**A search among crystals of space group Cm for a prescribed minimum direct gap**

Which of 9 crystals of space group Cm has a minimum direct gap of 2.91 eV, within 0.05 eV? To answer this, the minimum direct gap is calculated candidate by candidate at the PBE0@PBE level using GPAW. Prior to these calculations, all structures were relaxed using r2SCAN+D3(BJ). The candidates and their known values of the mean atomic mass are given in the following table.

```
candidate    mean atomic mass (u)
AlB4P2N3                       17
In6TeSe2S3                     89
Zr2Se3S                        75
Ga5InTe6                      102
Ga4SeS3                        57
Y2Bi2Te3Se3                   122
Hf2SeS3                        89
ZnCdBr2Cl2                     68
Bi2Sb2Te5S                    133
```

The choice of candidates is guided by the observation, from earlier results for crystals of space group Cm, that a higher mean atomic mass tends to coincide with a smaller minimum direct gap. The first candidate, Y2Bi2Te3Se3, gives a minimum direct gap of 2.05 eV. As this falls short of the target, a crystal with a lower mean atomic mass is chosen next: Ga5InTe6, with 102 u, which gives 1.80 eV. For Ga5InTe6, the value departed from the target rather than approaching it, which shows that the mean atomic mass is not the sole factor. Further candidates are considered. Since the result lies below the target, the next candidate should have a lower mean atomic mass. The choice is Zr2Se3S (75 u), giving 1.96 eV. With the value too low, a lower mean atomic mass is sought, and Ga4SeS3 (57 u) is selected. It returns 2.91 eV. Agreement with 2.91 eV is achieved within the tolerance, identifying this crystal as the one sought.